### Search for the biaxial strain in the (0001) plane that gives BiSbTeSe2 (R3m) a target strain normal to the plane

At which biaxial strain in the (0001) plane does BiSbTeSe2 (R3m) have a strain normal to the plane of −0.856 %? A deviation of up to 0.200 % is accepted. The search uses revPBE+D3 calculations run in GPAW. Runs are possible only at the following settings: -1.5, -0.75, +0.75 and +1.5 %.

The search starts at −0.75 %. The result is 0.998 %. The last result was too high. It follows from physics that a crystal that is stretched in a plane usually gets thinner across it. The search accordingly proceeds to +1.5 %. The run gives −1.853 %. A straight line through the last two runs reaches the target at about +0.71 %. The nearest available setting is +0.75 %. It gives −0.900 %. This lies within the tolerance. The search ends after three runs.